We used VASP 6.6.1 with r2SCAN to work out which shear strain between [100] and [001] gave Hf2Ta2NbC5 (Imm2) a mean nearest-neighbour distance of 2.226 Å, allowing 0.001 Å either way. Only the settings 0, +0.75, +1.5 and +2.25 % are admissible for the calculations.

To begin with we ran at 0 %, and the result was 2.246 Å. That first run, at the outermost setting, gave a value that was too high. Nothing lay past it, so we went the other way to +1.5 %, and the result was 2.234 Å. Going by a straight line through the two latest results, the target sat at roughly +2.50 %. The closest setting on offer was +2.25 %, which came out at 2.226 Å. That fell inside the tolerance, and we were done after three runs.